We seek the pressure at which the maximum zone-centre phonon frequency without LO shift of Ti2CN (P4/mmm) reaches 553.9 cm⁻¹ within 0.8 cm⁻¹, using calculations with SevenNet-0 in SevenNet 0.13.0. Calculations are available only at 0, 2, 4, 6 and 8 GPa.

The first run, at 0 GPa, gives 541.6 cm⁻¹. The first run used an extreme setting and gave a value below the target, so only settings on one side remain. The next is 2 GPa, which gives 546.1 cm⁻¹. From a straight line through the last two results, the target lies at about 5.5 GPa. We run at 6 GPa, the nearest setting available, and obtain 554.2 cm⁻¹. The target of 553.9 cm⁻¹ is thus met within tolerance, after three runs.